This section looks for the biaxial strain in the (001) plane at which the lattice thermal conductivity at 300 K of CaF2 (fluorite) is 11.20 W/(m K), within 0.20 W/(m K). All runs use PET-MAD-S 1.6 in UPET. The accessible settings are limited to -3, -2, -1 and 0 %, and no intermediate values can be run.

The first run, at -1 %, gives 9.90 W/(m K). To find the direction, a second run is made at 0 %, because the first value is too low. The result is 8.77 W/(m K).

A straight line through the last two runs reaches the target at about -2.2 %. The nearest available setting is -2 %, which gives 11.23 W/(m K). Here the result falls within the tolerance, which concludes the search.